There are 9 crystals of space group P6_3/m to choose from. The target is an elastic constant C11 of 43.5 GPa, with a tolerance of 3.0 GPa. The candidates are calculated one after another with PET-OMat-S in UPET.

Earlier calculations give the volume per atom for every candidate. We collect them in the following table.

| candidate | volume per atom (Å³) |
|---|---|
| TlFe3Se3 | 21.83 |
| Sn3Sb4 | 38.93 |
| Si3Sb4 | 32.97 |
| Sr3GaN3 | 19.60 |
| Sr3AlN3 | 19.57 |
| Si3As4 | 25.52 |
| Sn3N4 | 17.14 |
| Sn3As4 | 33.31 |
| Sn3P4 | 30.00 |

We use a trend to guide the search. For crystals of space group P6_3/m, earlier results link a larger volume per atom to a lower elastic constant C11 in most cases.

The first crystal to be calculated is Sn3P4. It gives 53.9 GPa. The last result is above the target. So I looked for a larger volume per atom. Si3Sb4 has a volume per atom of 32.97 Å³ and gives 45.1 GPa. The target of 43.5 GPa is met within the tolerance. The search over crystals took two runs.